In search of the right share of Ni replaced by Ag: the volume per atom of FeNiPt2 (P4/mmm)

Using PBE in VASP, I looked for the share of Ni replaced by Ag at which the volume per atom of FeNiPt2 (P4/mmm) equals 14.33 Å³ to within 0.08 Å³. I could only run the calculations at 0, 33.3, 66.7 and 100 %, so the answer has to come from those settings.

At 66.7 %, the result is 14.87 Å³.

The result is too high, and I do not yet know which way to turn. At 33.3 %, I get 14.31 Å³. That result lies within the tolerance, so two runs were all it took.